Screening films with (001) faces for a target ionisation energy

Among 8 films with (001) faces, we seek one with an ionisation energy of 7.816 eV ± 0.070 eV, computing candidates in turn with PBE using GPAW. The mean nearest-neighbour distance of each candidate is known from earlier calculations, as listed below.

| candidate | crystal structure | film | mean nearest-neighbour distance (Å) |
|---|---|---|---|
| Sr2ZrHfO6(001) | P2_1/c | 8.8 Å | 2.122 |
| CsAlBr4(001) | Pnma | 5.1 Å | 2.581 |
| Ti3S2O4(001) | – | 7 Å, S at the surface | 2.023 |
| HfSiO4(001) | P2_1/c | 5.0 Å | 1.782 |
| AlPO4(001) | P2_1 | 9.0 Å | 1.578 |
| HfGeO4(001) | I4_1/a | 10.6 Å | 1.858 |
| ZnBi(001) | Pbca | 8.5 Å | 2.670 |
| BaZrS3(001) | Pnma | 10.6 Å | 2.612 |

Among films with (001) faces, a larger mean nearest-neighbour distance has mostly gone with a lower ionisation energy in earlier results, and this guides the search.

For HfSiO4(001), the first candidate, the ionisation energy is 6.094 eV. To raise the result, the next candidate has a smaller mean nearest-neighbour distance: AlPO4(001) at 1.578 Å, yielding 7.804 eV. This crystal meets the target of 7.816 eV, ending the search after two runs.